Screening crystals of four elements for a chosen mean nearest-neighbour distance

The target is a mean nearest-neighbour distance of 1.76 Å, within 0.02 Å, among 12 crystals of four elements. Each candidate is calculated separately with PBEsol in VASP 6.6.1. The mean atomic mass of each candidate is already known:

| candidate | structure | mean atomic mass (u) |
|---|---|---|
| CdAg2SiSe4 | I-42m | 84.01 |
| Rb2MgZnH6 | Fm-3m | 26.67 |
| Al2B2PN3 | Amm2 | 18.57 |
| ScTaGe2O6 | P4/mmm | 46.72 |
| Na2CoNiO4 | C2/m | 28.45 |
| AlGaIn2As4 | Pm | 78.25 |
| Sr2HfNbO6 | P4/m | 54.26 |
| LiZr2BiO6 | Pmm2 | 49.44 |
| LaMg2PO2 | I4/mmm | 41.75 |
| BaGe2SnO7 | Imma | 46.66 |
| TiVMoSi6 | P2 | 40.36 |
| CaTiCo2O6 | R32 | 30.18 |

Earlier results for crystals of four elements show that those with a higher mean atomic mass mostly have a larger mean nearest-neighbour distance. This guides the choice.

1. The first result, for BaGe2SnO7, is 1.98 Å.
2. This is more than the target, which points toward a lower mean atomic mass. Na2CoNiO4, with 28.45 u, gives 2.01 Å.
3. The step to Na2CoNiO4 went away from the target despite the rule of thumb. Since the mean atomic mass is not all that counts, the search goes on. As the result exceeds the target, the next candidate should have a lower mean atomic mass. Al2B2PN3, with 18.57 u, yields 1.77 Å.

This crystal is the one looked for, found after three runs.